Searching crystals that contain hydrogen for a target band gap

Among 14 crystals that contain hydrogen, we seek one whose band gap is 7.118 eV, within 0.200 eV. Calculations with HSE06@PBE in GPAW check the candidates one at a time. A separate method, PBE+D3(BJ), was used earlier to relax the crystal structures. One property is known from the start: the mean atomic mass. The table lists it for every candidate.

```
candidate   structure  mean atomic mass (u)
HfSb2H2O6       P-3m1                 47.27
CdH2O2          P-3m1                 29.28
AgAsH4O4         P2/m                 25.08
LiH3CO3        Pna2_1                  8.75
SrHBr          P4/nmm                 56.18
AlHO2            Pnnm                 15.00
Rb5PH2         P4/mmm                 57.54
Rb2CaH2Cl2     P4/mmm                 40.56
CaH2O2          P-3m1                 14.82
CdPtH6           R-3m                 39.19
K2CaH2Br2      P4/mmm                 40.01
AsPH8F2            Cm                 12.66
AlH3O3         P2_1/c                 11.14
CaHBr          P4/nmm                 40.33
```

For crystals that contain hydrogen, earlier results point one way. When the mean atomic mass is higher, the band gap is mostly smaller. That helps decide which candidate to try. The first candidate is HfSb2H2O6. Its band gap comes out at 4.607 eV. To bring the value up, we need a lower mean atomic mass. AgAsH4O4 has 25.08 u and gives 2.373 eV. This goes the wrong way. AgAsH4O4 did not follow the trend, which shows that the mean atomic mass alone does not decide. We continue. To bring the value up, we need a lower mean atomic mass. LiH3CO3 has 8.75 u and gives 7.254 eV. That matches the target of 7.118 eV. The search ends here, after three runs.